Shear strain between [001] and [110] as a means of setting the band gap of SnS2 (Fd-3m)

Using PySCF and PBEsol+D3, a series of runs was performed on SnS2 (Fd-3m) to locate the shear strain between [001] and [110] at which its band gap equals 1.003 eV within 0.010 eV. All calculations start from structures relaxed with r2SCAN. Runs can be carried out at 0, +1.8, +3.6 and +5.4 % and at no other settings.

The first run, at 0 %, gives 1.137 eV. With the first run at the outermost setting and its value too high, only settings on the opposite side are left to consider. The next run, at +3.6 %, gives 1.007 eV. This value meets the target within the tolerance, and the search is therefore complete.